## Which biaxial strain in the (001) plane gives GeO2 (rutile) the wanted Debye temperature

I want to know at which biaxial strain in the (001) plane the Debye temperature of GeO2 (rutile) reaches 724.5 K, within 0.7 K. I answer this with PBEsol calculations in Quantum ESPRESSO 7.5. The available runs cover -0.5, 0, +0.5 and +1 % and nothing in between.

My first calculation is at 0 %. It gives 726.7 K. The value is too high. With a single run I cannot tell the direction, so I make a second run at +1 %, which gives 717.5 K. The target sits between the values at 0 % and +1 %. At +0.5 %, in between, I get 724.2 K. This result meets the target within the tolerance, and three runs were enough.